At which pressure does the density of V3Si (Pm-3n) come to 6.25 g/cm³, within 0.01 g/cm³? This is answered with calculations in the unnamed code, using PBEsol. Runs can be carried out at 0, 0.3, 0.7, 1.5, 3, 7.5 and 10 GPa and at no other settings.

The first setting tried is 0 GPa. The calculation gives 5.98 g/cm³. The last value was too low. It is known that pressure raises the density. We therefore try 0.3 GPa. With this setting the result is 5.99 g/cm³. A linear estimate from the last two runs puts the target near 8.10 GPa. The closest setting that can be used is 7.5 GPa. The run there gives 6.18 g/cm³. A straight line through the last two runs reaches the target at about 10.15 GPa. The nearest available setting is 10 GPa. It gives 6.25 g/cm³. This value is close enough to 6.25 g/cm³. The search ends after four runs.